# Finding the share of Cs replaced by Rb that gives Cs4Au7Sn2 (R-3m) a target lattice parameter a

At what share of Cs replaced by Rb does the lattice parameter a of Cs4Au7Sn2 (R-3m) come to 7.0487 Å, within 0.0030 Å? To find out, we ran PET-OMat-S calculations in UPET 0.3.1 at several settings. Runs are only possible at the following settings: 0, 25, 50, 75 and 100 %.

The search begins at 25 %, where the value is 7.0394 Å.
The value is too low, and one run cannot show which direction helps, so we add a run at 75 %, giving 7.0092 Å.
A linear estimate based on the last two runs suggests about 10 %, so the next run is at 0 %, which comes out at 7.0498 Å.
The result is within the tolerance, which completes the search after three runs.